The question here is at which biaxial strain in the (0001) plane the density of ZrWMo2N4 (P-3m1) comes to 10.03 g/cm³, to within 0.04 g/cm³. Calculations with PET-OMat-S in UPET are used to find it. Only the following settings can be computed: -2.4, -1.2, 0, +1.2 and +2.4 %.

A first run at 0 % gives a value of 10.23 g/cm³. The result is too high. Physics helps with the next choice here: stretching a crystal usually lowers its density. Following this, we move to +2.4 %, which gives 9.91 g/cm³. A linear estimate from the last two runs points to about +1.5 %. The nearest setting we can use is +1.2 %, and it gives 10.06 g/cm³. Since this falls within the tolerance, the search ends after three runs.